At which pressure does the mean nearest-neighbour distance of InCuAg2 (P3m1) come to 2.677 Å, within 0.004 Å? The search answers this with PET-MAD-S 1.6 calculations in UPET. Calculations are available only at 0, 4, 8, 12 and 16 GPa.

The first run is at 0 GPa. It gives 2.744 Å. A result that is too high calls for a change of setting. The change is chosen because pressure usually brings the atoms closer together. 8 GPa is taken next. It yields 2.690 Å. The change was in the right direction but too small. So the search moves on to 12 GPa. The value there is 2.669 Å. Settings 8 GPa and 12 GPa are neighbours. One result lies above 2.677 Å, the other below it. Both are outside the tolerance. The closer result belongs to 12 GPa and is 2.669 Å. A linear estimate places the target at about 10.5 GPa.